## The biaxial strain in the (0001) plane that gives AlIn2N3 (P3m1) a chosen density

Here, PBE calculations in GPAW locate the biaxial strain in the (0001) plane that gives AlIn2N3 (P3m1) a density of 5.772 g/cm³ to within 0.020 g/cm³. Only the settings -2, -1, 0, +1 and +2 % are available for this search.

The initial setting is +2 %, and the result is 5.685 g/cm³.

The value so far is too low. Since stretching a crystal usually lowers its density, the search moves to 0 %, which gives 5.840 g/cm³.

By a linear estimate from the last two runs, the target lies at about +0.9 %. At the nearest setting, +1 %, the result is 5.761 g/cm³.

The value falls within the tolerance of the target, which ends the search.